We look for a crystal with an electronic permittivity of 6.531, within 0.200, among 9 crystals that contain zinc, calculating one candidate after another with PBEsol in VASP 6.6.1. The band gap of every candidate is known from earlier calculations and is listed here.

\begin{tabular}{lrr}
\hline
candidate & structure & band gap (eV) \\
\hline
Zn2CdBr4F2 & I4/mmm & 1.430 \\
ZnGa2S4 & I-42m & 1.970 \\
HfZn2O4 & spinel & 2.563 \\
MgZn2Al3Sb3Te3 & Cm & 1.378 \\
Mg3ZnO4 & Pm-3m & 2.195 \\
HfZnGa2N4 & I-42m & 2.186 \\
MgZn2Se3 & I-4m2 & 1.569 \\
MgZnAl2Ga2O8 & Imm2 & 3.488 \\
ZnBeTe2 & P-4m2 & 1.607 \\
\hline
\end{tabular}

Previous results for crystals that contain zinc suggest a useful rule: where the band gap is larger, the electronic permittivity is mostly lower. The search makes use of this. The first candidate is HfZn2O4, with an electronic permittivity of 4.528. To bring the value up, the next choice has a smaller band gap: ZnGa2S4, at 1.970 eV, giving 6.294. The result falls short, pointing to a crystal with a smaller band gap. We take MgZn2Se3, at 1.569 eV, and obtain 6.377. This is the crystal being sought, so the search ends here.